### Matching a wanted elastic constant C33 within crystals that contain carbon

This section looks for an elastic constant C33 of 289.0 GPa, within 20.0 GPa, among 10 crystals that contain carbon. We compute the elastic constant C33 of each candidate separately, with PET-OMat-S in UPET.

The table below gives the formation energy of every candidate. These values come from earlier calculations.

```
candidate,formation energy (eV/atom)
TaNbCN (P4/mmm),-0.7709
RuBC (P6_3mc),0.2592
TaNbC2 (P4/mmm),-0.5826
TiIn3C3 (P6_3/mmc),0.7489
Si6SnC7 (I-4m2),-0.0641
Hf2Ti2CN3 (R3m),-1.5841
LaZn3C2 (P6/mmm),0.6529
TaMo2CN2 (P3m1),-0.5479
Si11GeC2 (R3m),0.2467
Nb4CrC2N3 (P-6m2),-0.7109
```

In earlier results for crystals that contain carbon, the formation energy and the elastic constant C33 mostly move in opposite directions. A higher formation energy thus points to a lower elastic constant C33. This guides the choice. First comes TaNbCN. Its result is 631.6 GPa. This lies above the target. We therefore try RuBC, whose formation energy is higher, at 0.2592 eV/atom. Its result is 555.1 GPa. Since the result is too high, TiIn3C3 comes next. Its formation energy of 0.7489 eV/atom is higher. The calculation gives 99.0 GPa. From the last two results, a linear estimate gives a formation energy of about 0.5449 eV/atom. Among the remaining crystals, LaZn3C2 is nearest, at 0.6529 eV/atom. The calculation gives 231.2 GPa. The search aimed at 289.0 GPa. From the results and the guiding rule, the formation energy of the wanted crystal should fall between 0.2592 eV/atom and 0.6529 eV/atom. No untried candidate lies there. The value for LaZn3C2, 231.2 GPa, came closest. The search therefore ended without a result.